### Screening crystals that contain cadmium by mean nearest-neighbour distance

This search goes through 11 crystals that contain cadmium one at a time, calculating the mean nearest-neighbour distance with PW91 in SIESTA, until one reaches 2.0266 Å within 0.0100 Å.

Known values of the mean atomic mass for the candidates are as follows.

| candidate | structure | mean atomic mass (u) |
|---|---|---|
| CdS | P6_3mc | 72.23 |
| Sr2Cd5Pd5 | P-6m2 | 105.78 |
| ZnCd2Se3 | I-4m2 | 87.85 |
| Li5Cd2 | R-3m | 37.07 |
| MgCdAsCl | P-6m2 | 61.77 |
| Mg3CdO4 | Pm | 31.17 |
| ZnCdSe2 | R3m | 83.93 |
| CsCdF3 | cubic perovskite | 60.46 |
| In2CdSe4 | Aem2 | 93.99 |
| CdCuAg | Imma | 94.61 |
| MgCd2Te3 | P3m1 | 105.32 |

For crystals that contain cadmium, earlier results show that a higher mean atomic mass mostly goes with a larger mean nearest-neighbour distance. The choice of candidate follows this. The search starts with Sr2Cd5Pd5, giving 2.8696 Å. The value is too high, so the next candidate, Li5Cd2, has a lower mean atomic mass (37.07 u). It yields 2.8272 Å. Too high. A lower mean atomic mass should help, so Mg3CdO4 (31.17 u) comes next, giving 2.0236 Å. This is the crystal sought, so the search ends here.